**Selecting among crystals of space group P6_222 by band gap**

The goal is a band gap of 3.0 eV, within 0.3 eV, and the candidates are 10 crystals of space group P6_222. Calculations with HSEsol in VASP are done for one candidate at a time. The calculations were performed on crystal structures previously relaxed with PBEsol.

Below is a table of the candidates and their known mean atomic mass.

| candidate | mean atomic mass (u) |
|---|---|
| SiO2 | 20.03 |
| MoSi2 | 50.71 |
| SiS2 | 30.74 |
| CrSi2 | 36.06 |
| CO2 | 14.67 |
| SiSe2 | 62.01 |
| GeO2 | 34.88 |
| SnO2 | 50.24 |
| WSi2 | 80.00 |
| TiO2 | 26.62 |

In earlier results for crystals of space group P6_222, the mean atomic mass and the band gap mostly move in opposite directions, so that a higher mean atomic mass tends to mean a smaller band gap. The candidates are picked with this in mind. A first calculation for SiO2 gives a band gap of 7.3 eV. Since the value is too high, the next choice is MoSi2, with a higher mean atomic mass of 50.71 u. The result is 0.5 eV. A straight line through the last two results puts the target at a mean atomic mass of about 39.43 u. Of the candidates left, CrSi2 comes nearest, at 36.06 u, and it gives 1.4 eV. This is too low, so the next candidate has a lower mean atomic mass: TiO2, whose mean atomic mass is 26.62 u. It gives 5.0 eV. A linear estimate from the last two results places the target near a mean atomic mass of 31.86 u. The closest remaining candidate is SiS2 (30.74 u), which gives 3.1 eV. This crystal meets the requirement, and the search ends here.